### Which of the crystals of three elements reaches a given elastic constant C11

This section searches 12 crystals of three elements for an elastic constant C11 of 301.69 GPa within 6.00 GPa. Each candidate is calculated in turn with PET-OMat-S in UPET.

The table below collects the volume per atom of every candidate from earlier calculations.

```
candidate	volume per atom (Å³)
HfSiGe2 (P-4m2)	25.05
Al3SbAs2 (P3m1)	25.68
Zr2Si3C5 (P3m1)	12.85
MoBiN3 (P4mm)	14.69
Al6CuPt (P4/mmm)	15.06
In5Sb3N2 (R3m)	27.24
Cd2HgS3 (P3m1)	26.42
In5As4P (R3m)	29.01
Mn5Ni2Pt3 (P4/mmm)	13.90
V2AgSb3 (P-4m2)	19.75
Hf3NbFe8 (P3m1)	13.72
Zn2TeSe (P-4m2)	26.55
```

For crystals of three elements, earlier results link a larger volume per atom to a mostly lower elastic constant C11, and the search relies on this link. We begin with HfSiGe2, which gives 74.06 GPa. The value falls short of the target, so we move to Zr2Si3C5, whose volume per atom of 12.85 Å³ is smaller. It gives 305.21 GPa. With this value within the tolerance, the search has found its crystal after two runs.